**The biaxial strain in the (0001) plane required for a chosen density in Al3Ir (P6_3/mmc)**

At which biaxial strain in the (0001) plane does the density of Al3Ir (P6_3/mmc) come to 8.0 g/cm³, to within 0.1 g/cm³? We answer this question with r2SCAN calculations in VASP. Runs may be carried out at -4.5, -3, -1.5 and 0 %, and at no other settings.

At 0 %, the initial run gives 7.4 g/cm³. We know from physics that stretching a crystal usually lowers its density. With the present value too low, the appropriate next setting is -1.5 %, and the calculation there gives 7.6 g/cm³.

A linear estimate from the last two results places the target near -4.5 %. We therefore run at -4.5 %, the nearest setting available, and obtain 8.0 g/cm³. The result therefore meets the target within the tolerance. In total, three runs were needed.

All of the runs described so far are summarised below in the order of their execution.

| strain (%) | density (g/cm³) |
|---|---|
| 0 | 7.4 |
| -1.5 | 7.6 |
| -4.5 | 8.0 |